The substitution energy of 11 bismuth-doped crystals is calculated one candidate at a time, with PET-OMAD-S in UPET 0.3.1, until one reaches 3.7 eV within 0.2 eV. Earlier calculations give the distance to the site's neighbours for each candidate, as follows.

\begin{tabular}{lrrr}
\hline
candidate & crystal structure & defect & mean distance to neighbours (Å) \\
\hline
Si4GeC3 & Cmm2 & Bi-doped, −3\% biaxial strain in the (110) plane, cell of 32 atoms & 2.387 \\
WMoN2 & Pmm2 & Bi-doped, cell of 32 atoms & 2.412 \\
W3Si5Ge & Fmm2 & Bi-doped, cell of 27 atoms & 2.746 \\
Li3Pb & Fm-3m & Bi-doped, cell of 32 atoms & 2.856 \\
NiPdSiGe & Pm & Bi-doped, cell of 32 atoms & 2.763 \\
In4Sn3Pb & I-42m & Bi-doped, cell of 32 atoms & 3.137 \\
Li2Cu2TeSe & P4mm & Bi-doped, cell of 24 atoms & 2.767 \\
Ag & P6\_3/mmc & Bi-doped, cell of 48 atoms & 2.956 \\
SiGe7 & P3m1 & Bi-doped, cell of 32 atoms & 2.701 \\
Sn2TeS & R-3m & Bi-doped, cell of 28 atoms & 2.988 \\
HgZnTe2 & I-42d & Bi-doped, cell of 32 atoms & 2.721 \\
\hline
\end{tabular}

The choice is guided by earlier results for bismuth-doped crystals: a larger distance to the site's neighbours usually comes with a lower substitution energy. The first candidate is Bi-doped SiGe7, with a substitution energy of 1.0 eV. The value falls short of the target, so the next candidate has a smaller distance to the site's neighbours. Bi-doped Si4GeC3, at 2.387 Å, gives 3.6 eV. This meets the target within the tolerance, so the search ends here with this crystal.